### Matching a wanted band gap among crystals that contain hafnium

The question is which of 14 crystals that contain hafnium reaches a band gap of 3.745 eV, within 0.200 eV. We answer it by calculating one candidate after the other with LAK in VASP.

We start from values of mean nearest-neighbour distance that were already calculated for every candidate:

```json
[
  {"candidate": "SrHf2PbO6", "structure": "P-6m2", "mean nearest-neighbour distance (Å)": 2.2404},
  {"candidate": "Sc2Hf2InN5", "structure": "R-3m", "mean nearest-neighbour distance (Å)": 2.2779},
  {"candidate": "HfTa2MoC4", "structure": "R3m", "mean nearest-neighbour distance (Å)": 2.2388},
  {"candidate": "HfTaC2", "structure": "P-6m2", "mean nearest-neighbour distance (Å)": 2.2706},
  {"candidate": "HfCoPt2Si4", "structure": "Pm", "mean nearest-neighbour distance (Å)": 2.4223},
  {"candidate": "HfW2C3", "structure": "P-3m1", "mean nearest-neighbour distance (Å)": 2.2136},
  {"candidate": "Hf5Si3", "structure": "P6_3/mcm", "mean nearest-neighbour distance (Å)": 2.7279},
  {"candidate": "SrHfS3", "structure": "cubic perovskite", "mean nearest-neighbour distance (Å)": 2.6986},
  {"candidate": "ZrHf2GeO8", "structure": "P-42m", "mean nearest-neighbour distance (Å)": 1.9686},
  {"candidate": "MgHfAl2O6", "structure": "P4/mmm", "mean nearest-neighbour distance (Å)": 1.9542},
  {"candidate": "HfMo2CN2", "structure": "P3m1", "mean nearest-neighbour distance (Å)": 2.1892},
  {"candidate": "SrHfO3", "structure": "cubic perovskite", "mean nearest-neighbour distance (Å)": 2.2348},
  {"candidate": "HfSi2SnO8", "structure": "I-4m2", "mean nearest-neighbour distance (Å)": 1.7062},
  {"candidate": "ZrHfO4", "structure": "I-4m2", "mean nearest-neighbour distance (Å)": 2.0715}
]
```

To choose the next candidate, we use a trend seen in earlier results for crystals that contain hafnium: where the mean nearest-neighbour distance is larger, the band gap is mostly smaller. First we calculate HfCoPt2Si4 and find 0.000 eV. The value lies below the target. Moving to a smaller mean nearest-neighbour distance, we calculate MgHfAl2O6, whose mean nearest-neighbour distance is 1.9542 Å, and get 2.924 eV. A linear estimate from the last two results points to a mean nearest-neighbour distance of about 1.8228 Å. Of those left, HfSi2SnO8 is nearest at 1.7062 Å. It gives 3.858 eV. This is the crystal we were looking for, and the search ends here after three runs.